**Screening films with (10-10) faces that contain sulfur by minimum direct gap**

We ask which of 11 films with (10-10) faces that contain sulfur has a minimum direct gap of 2.4 eV, within 0.1 eV. We compute the minimum direct gap for one candidate at a time with PBEsol in Quantum ESPRESSO.

Known values of the mean nearest-neighbour distance, from earlier calculations, are listed for each candidate in the table.

| candidate | crystal structure | film | mean nearest-neighbour distance (Å) |
|---|---|---|---|
| NaS(10-10) | P-62m | 4.4 Å | 2.42 |
| HgS(10-10) | P6_3mc | 7.2 Å | 2.39 |
| Cd3Te2S(10-10) | – | 12 Å, S at the surface | 2.64 |
| Cd3Se2S(10-10) | – | 11 Å, S at the surface | 2.53 |
| Pb4SeS3(10-10) | R-3m | 3.6 Å | 2.66 |
| ZnS(10-10) | wurtzite | 6.6 Å | 2.24 |
| Zr2HfS6(10-10) | P-3m1 | 8.1 Å | 2.44 |
| CdS(10-10) | wurtzite | 14.3 Å | 2.48 |
| CdPbS2(10-10) | R-3m | 3.5 Å | 2.51 |
| Zn2SeS(10-10) | P6_3mc | 16.8 Å | 2.32 |
| Sn3Se2S(10-10) | P-3m1 | 14.4 Å | 2.76 |

In earlier results for films with (10-10) faces that contain sulfur, a larger mean nearest-neighbour distance usually accompanies a smaller minimum direct gap. Candidates are chosen with this in mind.

We start with Zr2HfS6(10-10), which gives 0.8 eV. The value lies below the target, so we move to a smaller mean nearest-neighbour distance. Zn2SeS(10-10) has 2.32 Å and gives 1.5 eV. The result is too low. We therefore pick a crystal with a smaller mean nearest-neighbour distance: ZnS(10-10), at 2.24 Å. It gives 2.4 eV. It matches 2.4 eV within the tolerance. The search ends after three runs.